Using share of Bi replaced by Sb to steer NiBi (NiAs type) toward a chosen lattice parameter a

The aim is to find the share of Bi replaced by Sb at which NiBi (NiAs type) has a lattice parameter a of 4.10 Å, to within 0.01 Å. The runs use SevenNet-l3i5 in SevenNet. We can only run the calculations at 0, 6.25, 12.5 and 25 %.

The first run, at 12.5 %, gives 4.13 Å.

That is too high. One run does not show which way to go, so a second run follows at 25 %. It gives 4.10 Å. This is within the tolerance, so the search ends here.